## Matching a target electron affinity within films with (101) faces

I search 13 films with (101) faces for an electron affinity of 2.808 eV, within 0.090 eV, calculating each candidate in turn with PBE in GPAW. The crystal structures used here had been relaxed beforehand with PBEsol. I list below the known band gap of the candidates, as obtained in earlier calculations.

```
candidate      crystal structure    film  band gap (eV)
Bi2SeO2(101)              I4/mmm   7.4 Å          1.712
PtS(101)                P4_2/mmc  12.1 Å          0.403
InTe(101)                 I4/mcm   8.1 Å          0.225
GaTlTe2(101)              I4/mcm  10.5 Å          0.514
TiO2(101)               I4_1/amd  10.5 Å          2.562
TeO2(101)               P4_32_12   8.1 Å          2.337
ZnGa2S4(101)               I-42m  18.6 Å          1.953
In2CdSe4(101)              I-42m  15.5 Å          0.903
NaInTe2(101)              I4/mcm  10.8 Å          0.935
HfO2(101)               P4_2/nmc  11.7 Å          4.212
HfGeO4(101)               I4_1/a   8.8 Å          3.328
InTlSe2(101)              I4/mcm   7.8 Å          1.331
Zr4HfO10(101)               I4/m   8.5 Å          3.795
```

For films with (101) faces, earlier results link a larger band gap to a lower value of electron affinity in most cases. I pick candidates with this in mind.

For PtS(101), the first candidate, the electron affinity comes out as 4.863 eV. Too high, so I move to a larger band gap and pick Zr4HfO10(101) (3.795 eV). The result is 2.652 eV. Linear estimate from the last two runs: a band gap of about 3.556 eV. Of those left, HfGeO4(101) (3.328 eV) is nearest and gives 2.859 eV. With this crystal the search is complete after three runs.